**A screen of crystals that contain iron for a chosen Debye temperature**

We search 11 crystals that contain iron for one with a Debye temperature of 306 K to within 8 K, running SevenNet-l3i5 calculations in SevenNet one candidate at a time.

Here is the volume per atom of each candidate, as found in earlier calculations.

| candidate | structure | volume per atom (Å³) |
|---|---|---|
| FeRu2Bi | Heusler | 16.0 |
| FeNiIr2 | P-6m2 | 12.6 |
| FeRhSi | P-62m | 13.6 |
| MnFe2Ni9 | P4/mmm | 11.1 |
| FeNiW6 | Pm-3 | 15.1 |
| MnFe2NiB2 | Cmm2 | 9.1 |
| FeRu2Pb | Heusler | 15.5 |
| FeW3 | Fm-3m | 15.3 |
| BaHfFe2O6 | R3 | 12.9 |
| Fe2Pd3Pt3 | P4mm | 14.9 |
| FeCoNiPt | Pmmm | 12.3 |

In earlier results for crystals that contain iron, volume per atom and Debye temperature mostly move in opposite directions: a larger volume per atom tends to mean a lower Debye temperature.

We start with FeCoNiPt, whose Debye temperature comes out as 367 K. Too high. We move to BaHfFe2O6, whose volume per atom is larger at 12.9 Å³, and get 375 K. The rule of thumb does not hold for BaHfFe2O6, whose result moved away from the target. Other factors besides the volume per atom matter, so we carry on. With the result above the target, the next choice is FeRhSi, which has a larger volume per atom of 13.6 Å³. Its result is 345 K. Drawing a straight line through the two latest results suggests a volume per atom of about 14.5 Å³. The closest remaining candidate is Fe2Pd3Pt3 (14.9 Å³), which gives 301 K. That matches the target of 306 K, so this is the crystal we were looking for, found after four runs.